# Adjusting pressure to reach a target mean nearest-neighbour distance for HgCdSe2 (P3m1)

At which pressure does the mean nearest-neighbour distance of HgCdSe2 (P3m1) reach 2.6418 Å, within 0.0030 Å? I answer this with rev-vdW-DF2 calculations in CP2K. Runs are possible at 0, 1, 2, 3 and 4 GPa, and at no settings outside this list.

My first run is at 1 GPa and gives 2.6753 Å. So far the result has been too high. Pressure usually brings the atoms closer together, which is why I chose 2 GPa for the next run. The result was 2.6580 Å. Drawing a straight line through the last two points, I expect the target at about 2.9 GPa. The run at 3 GPa, the nearest setting, gives 2.6422 Å. That is within the tolerance, so the search stops here.